Which pressure brings the minimum optical phonon frequency of ZnTe (wurtzite) to 36.51 cm⁻¹? We accept anything within 0.70 cm⁻¹. To find out, we run PBEsol in VASP. There are runs at 0, 1.5, 3 and 4.5 GPa. Those are the only settings we can use.

The search begins at 0 GPa, which gives 44.24 cm⁻¹. With the extreme setting yielding an excessive value in the first run, the remaining candidates all lie on a single side. The subsequent calculation at 3 GPa returns 32.71 cm⁻¹. From a straight line through the last two runs, the target sits at roughly 2.0 GPa. Running at 1.5 GPa, the closest option, gives 36.88 cm⁻¹. That is close enough to the target. The search took three runs.